One at a time, 12 crystals that contain antimony are calculated with LDA in GPAW until one has a minimum direct gap of 0.573 eV, within 0.060 eV. All structures had first been relaxed, using PBEsol. Known values of mean atomic mass for the candidates:

| candidate | structure | mean atomic mass (u) |
|---|---|---|
| TaSbO5 | I4mm | 54.67 |
| Sr2BiSbO6 | C2/m | 60.20 |
| K3Sb | P6_3/mmc | 59.76 |
| AlSb | zinc blende | 74.37 |
| AuSbTe2O8 | P2 | 58.49 |
| Ag5SbS4 | Cmc2_1 | 78.94 |
| CuSbS2 | Pnma | 62.36 |
| InAlSb2 | Pmc2_1 | 96.33 |
| Al2GaSb2As | Cm | 73.69 |
| Al3SbAsP | Cm | 51.43 |
| SnSb2O6 | P-31m | 50.91 |
| Bi3SbTe4Se2 | Cm | 141.70 |

For crystals that contain antimony, earlier results link a higher mean atomic mass to lower values of minimum direct gap in most cases, which guides the choice of candidate. Calculated first, Sr2BiSbO6 gives 2.647 eV. The value is too high, so Bi3SbTe4Se2 is tried next for its higher mean atomic mass of 141.70 u. It gives 0.257 eV. Too low. Moving to a lower mean atomic mass, the next candidate is InAlSb2 (96.33 u), which yields 0.398 eV. The value is too low, so Ag5SbS4 is tried next for its lower mean atomic mass of 78.94 u. It gives 0.558 eV. This crystal is the one looked for, found after four runs.